Our aim is to tune the pressure until the volume per atom of GeS (rock salt) equals 16.92 Å³ within 0.10 Å³, with every step computed using PBEsol in GPAW 26.7.0. The settings available for the runs are limited to 0, 5, 10 and 15 GPa.

A first calculation at 15 GPa returns 16.26 Å³. The result up to this point is too low. It is known that pressure lowers the volume per atom, so the setting has to be shifted accordingly, and with 5 GPa the calculation gives 17.80 Å³. If the last two results are joined by a straight line, the target falls at about 10.7 GPa. The closest setting on offer is 10 GPa, which gives 16.95 Å³. The result is close enough to the target value of 16.92 Å³ to fall within the tolerance, and the search is complete after three runs.